Protocol: the biaxial strain in the (0001) plane needed for a target mean nearest-neighbour distance of Sc4InN5 (R-3m)

I want to find the biaxial strain in the (0001) plane at which Sc4InN5 (R-3m) has a mean nearest-neighbour distance of 2.2533 Å, within 0.0020 Å. For this, I run PBEsol calculations in VASP 6.6.1. I can run the calculations only at the following settings: -1.5, -0.75, 0, +0.75 and +1.5 %.

I start at 0 %. The result is 2.2444 Å. The last run left the value too low. Given that stretching a crystal usually moves its atoms apart, the next setting should be +0.75 %. With it I get 2.2529 Å. This is close enough to 2.2533 Å, so no further run is needed.